Search over strain along [111] under uniaxial stress for a target density of Sn (diamond)

For Sn (diamond), the strain along [111] under uniaxial stress was sought at which the density equalled 5.774 g/cm³ to within 0.005 g/cm³. The density was calculated with GFN1-xTB using tblite. The calculations were restricted to -2, -1, 0, +1 and +2 %, and no other settings were available.

The search began at 0 %, where the result was 5.725 g/cm³.

The current value was too low, and because stretching a crystal usually lowers its density, the search turned to the side this implied. At -1 % the result was 5.749 g/cm³.

A straight line through the last two results reached the target at about -2.0 %. The nearest available setting was -2 %, which gave 5.771 g/cm³.

The value was within the tolerance, so the search concluded after three runs.